The task was to find which of 12 crystals that contain selenium had an elastic constant C12 of 58 GPa, within 1 GPa. The elastic constant C12 was calculated with Stillinger-Weber in LAMMPS 22 Jul 2025 for one candidate at a time. The table below gives the mean nearest-neighbour distance for each candidate, taken from calculations made earlier.

```
candidate           mean nearest-neighbour distance (Å)
Zn2CdHg3Se6 (P3m1)                                2.534
Hg5Te4Se (R3m)                                    2.745
Zn3CdSe2S2 (R3m)                                  2.404
Zn3CdSeS3 (R3m)                                   2.396
ZnCd4Te3Se2 (R3m)                                 2.642
Zn2Hg3Te4Se (R3m)                                 2.667
Hg4SeS3 (P-43m)                                   2.552
CdHg4Te4Se (R3m)                                  2.746
Cd3SeS2 (I-4m2)                                   2.548
Cd6TeSeS4 (P3m1)                                  2.553
CdHg4Te4Se (I-4)                                  2.724
Cd8Te4SeS3 (P3m1)                                 2.611
```

For crystals that contain selenium, earlier results had shown that the mean nearest-neighbour distance and the elastic constant C12 mostly moved in opposite directions, with a larger mean nearest-neighbour distance giving a lower elastic constant C12. We relied on this when choosing.

We started with Hg4SeS3, which gave 52 GPa. That was too low, so a crystal with a smaller mean nearest-neighbour distance came next: Zn2CdHg3Se6, whose mean nearest-neighbour distance was 2.534 Å. It gave 44 GPa. Against expectation from the rule of thumb, the value for Zn2CdHg3Se6 moved away from the target, so other factors besides mean nearest-neighbour distance played a part. The search was continued. With the result too low, we chose Zn3CdSeS3, whose mean nearest-neighbour distance of 2.396 Å was smaller. Its calculation gave 58 GPa. This was the crystal we had been looking for, and the search ended there.